The band gap of RbPbI2Br (Pmmm) is to be brought to 2.062 eV (tolerance 0.060 eV) by varying the pressure. Each run uses r2SCAN in GPAW. Available settings for the runs: 0, 1.5, 3 and 6 GPa. No other values can be run.

At 0 GPa the first run gives 2.561 eV. The starting setting was the end of the available range, and its value was too high. The search can move in one direction only. Next: 1.5 GPa, giving 2.316 eV. From a linear estimate through the last two points, the target lies at about 3.1 GPa. The nearest setting available is 3 GPa, which gives 2.049 eV. That meets the target 2.062 eV within tolerance. Search stopped after three runs.